**Finding the strain along [0001] under uniaxial stress that gives TaMo3S8 (P-6m2) a target density**

You vary the strain along [0001] under uniaxial stress for TaMo3S8 (P-6m2) until its density comes to 5.50 g/cm³ within 0.01 g/cm³. The calculations run in the unnamed code with r2SCAN+D3(BJ). You can run the calculation only at 0, +1.5, +3 and +4.5 %.

A first calculation at +1.5 % gives 5.42 g/cm³. The current value is too low. From physics we know that stretching a crystal usually lowers its density, so 0 % is the sensible next choice. It yields 5.50 g/cm³. With this result the search is complete.